Selecting from crystals that contain hafnium by refractive index

The question is which of 10 crystals that contain hafnium has a refractive index of 2.31 within 0.03. To answer it, we calculate the refractive index with LDA in the unnamed plane-wave code, taking the candidates one by one.

Each candidate's minimum direct gap is already available from earlier calculations, and the table below sets these values out.

```
candidate  structure  minimum direct gap (eV)
HfSi5N8          I-4                     3.47
ZrHfO4        P4/mmm                     3.33
HfTiO4         F-43m                     4.12
HfO2        P4_2/nmc                     4.62
CaHfF6         Fm-3m                     7.37
Ba2HfTiO6      Fm-3m                     2.50
HfGeO4         F-43m                     4.54
HfSnO4         F-43m                     3.81
HfO2          P3_121                     4.43
HfTiO4        P4/mmm                     1.36
```

Within crystals that contain hafnium, earlier results show that a lower refractive index is mostly found together with a larger minimum direct gap, and we let this guide the choice.

The first candidate is HfGeO4, and the calculation gives a refractive index of 1.52. As the last result is too low, we pick Ba2HfTiO6, whose minimum direct gap of 2.50 eV is smaller, and find 2.36. By a linear estimate from the last two results, the target should lie at a minimum direct gap of about 2.62 eV. The candidate left that comes nearest is ZrHfO4, with 3.33 eV, and its result is 2.37. The result for ZrHfO4 moved away from the target, against the rule of thumb, so the minimum direct gap is evidently not all that counts. We nevertheless continue the search. As the last result is too high, we pick HfSnO4, whose minimum direct gap of 3.81 eV is larger, and find 1.52. The straight line through the two most recent results reaches the target at a minimum direct gap of about 3.36 eV. Choosing the nearest remaining crystal, HfSi5N8 with 3.47 eV, we find 2.30. That falls within the tolerance, so the search ends here with this crystal after five runs.